### The density of crystals of space group P312 and a search for a target value

This part looks for a crystal among 11 crystals of space group P312 whose density is 6.2 g/cm³, with a tolerance of 0.1 g/cm³. Candidates are calculated one after the other with SevenNet-l3i5, using SevenNet 0.13.0.

The table below lists the known mean atomic mass for each of the candidates.

| candidate | mean atomic mass (u) |
|---|---|
| LaTiSbO6 | 45 |
| Mn3Zn2CdTe6 | 98 |
| Pb2Sb3AsO12 | 58 |
| LaTiBiO6 | 55 |
| AlGaCu2O4 | 36 |
| LaTiAsO6 | 40 |
| Mn3ZnCd2Te6 | 102 |
| SrMnWO6 | 47 |
| PbSbAsO6 | 56 |
| LuTiSeO6 | 44 |
| Zr3Hf3O2 | 105 |

Earlier results for crystals of space group P312 show that those with a higher mean atomic mass mostly also have a higher density. This was used to guide the choice of candidates. The search starts with Mn3ZnCd2Te6, which gives 6.5 g/cm³. Since the result is above the target, a crystal with a lower mean atomic mass is chosen next. This is Mn3Zn2CdTe6, whose mean atomic mass is 98 u, and it gives 6.5 g/cm³. The result lies above the target, so Pb2Sb3AsO12 is tried next, as its mean atomic mass is lower (58 u). It gives 6.5 g/cm³. This is too high, so the next candidate has a lower mean atomic mass: LaTiBiO6, with 55 u. It gives 6.2 g/cm³. This matches the target of 6.2 g/cm³ within the tolerance, so the search among the crystals ends here.